We look for the pressure that brings the volume per atom of WSi2 (I4/mmm) to 12.625 Å³ within 0.040 Å³, using r2SCAN in VASP. Only 0, 4, 8, 12 and 16 GPa are available as settings for the runs.

We start at 0 GPa and obtain 13.374 Å³. We know that pressure lowers the volume per atom. With the current value too high, this points to 8 GPa, which yields 12.963 Å³. Through the last two results, a straight line hits the target near 14.6 GPa. At 16 GPa, the nearest setting we can use, we get 12.611 Å³. The search ends at 16 GPa, where the value of 12.611 Å³ meets the target, after three runs.